**Screening crystals with the zinc-blende structure for a target maximum zone-centre phonon frequency without LO shift**

The task was to identify which of 10 crystals with the zinc-blende structure has a maximum zone-centre phonon frequency without LO shift of 350.41 cm⁻¹ within 20.00 cm⁻¹. The maximum zone-centre phonon frequency without LO shift was computed successively for individual candidates with revPBE in GPAW 26.7.0. As a starting point, the table below lists the volume per atom of each candidate as obtained in earlier calculations.

```
candidate  volume per atom (Å³)
BSb                       18.50
GaSb                      30.65
GeSn                      30.57
GaN                       12.34
AlSb                      30.61
InSb                      37.03
GePb                      34.07
GaP                       21.68
GaAs                      24.48
GaBi                      34.29
```

Earlier results for crystals with the zinc-blende structure show that those with a larger volume per atom mostly have a lower maximum zone-centre phonon frequency without LO shift. This trend was used to guide the choice among the candidates. We began with BSb, for which the maximum zone-centre phonon frequency without LO shift is 577.62 cm⁻¹. The value lies above the target. The next candidate, GeSn, has a larger volume per atom of 30.57 Å³ and gives 214.20 cm⁻¹. Fitting a straight line to the last two points, the target corresponds to a volume per atom near 26.05 Å³. GaAs, at 24.48 Å³, is the nearest candidate left and yields 251.34 cm⁻¹. The value lies below the target. The next candidate, GaP, has a smaller volume per atom of 21.68 Å³ and gives 346.61 cm⁻¹. This crystal thus satisfies the target of 350.41 cm⁻¹ within the tolerance and is the one sought.